The aim here is to find the pressure at which SnO2 (rutile) has a band gap of 3.64 eV to within 0.05 eV. We address this with GLLB-SC in GPAW. We used structures that had previously been relaxed with PBEsol. Runs are available at 0, 5, 10 and 15 GPa and at no other settings.

Our first calculation was done at 0 GPa. It yields 3.02 eV. Because the first run was already at a limit of the range and came out too low, the remaining choices all fall on one side. 10 GPa was next in line and produced 3.66 eV. With 3.66 eV at 10 GPa, the target of 3.64 eV is met. The search took two runs. If we interpolate between the calculated points, a value of exactly 3.64 eV corresponds to about 9.69 GPa.